The aim is to find the biaxial strain in the (110) plane at which RbCl (CsCl type) has a minimum direct gap of 7.841 eV, to within 0.003 eV. The runs use G0W0@LDA in ABINIT 10.8.3. Relaxation of the structures was done separately, with PBEsol. The available settings are -1, -0.5, 0, +0.5 and +1 %, and no others.

The search begins at 0 %, with a result of 7.835 eV. That falls short of the target. A second run at -1 % should show the direction, and it gives 7.863 eV.

With -1 % and 0 % on opposite sides of the target, the next run is at -0.5 %, which gives 7.849 eV. No available setting hits 7.841 eV. It lies between the results of the neighbouring settings -0.5 % and 0 %, and both miss the tolerance. Closest is 0 % at 7.835 eV. By linear interpolation, the target would be reached at about -0.21 %.